## Step by step: choosing the pressure for a wanted mean nearest-neighbour distance in BP (wurtzite)

In this example, the question is at which pressure the mean nearest-neighbour distance of BP (wurtzite) reaches 1.952 Å, within 0.003 Å. To answer it, we run calculations with PBEsol in SIESTA. For this question, the allowed settings are 0, 4, 8 and 16 GPa. A run at any other setting is not possible.

The first calculation, at 0 GPa, gives 1.967 Å. So far the value is too high. Since pressure usually brings the atoms closer together, the next setting should lie on the side this points to, so we try 8 GPa. It gives 1.938 Å.

Next, we draw a straight line through the last two points. It meets the target near 4.1 GPa, so we run at 4 GPa, the closest setting, and get 1.951 Å. This result is close enough to the target of 1.952 Å, and the search stops here after three runs.